For SiGeO4 (Imm2), the question is which pressure gives a density of 2.4 g/cm³ within 0.1 g/cm³. It is answered with r2SCAN calculations, run in VASP 6.6.1. Calculations can be run only at the settings 0, 2.5, 5 and 7.5 GPa, so the answer has to be taken from among these values.

The result of the first run, at 2.5 GPa, is 2.6 g/cm³. It is known that pressure raises the density. As the value obtained so far is too high, the search moves to 0 GPa, and the result there is 2.4 g/cm³. This is within the tolerance of the target, so the search ends after two runs.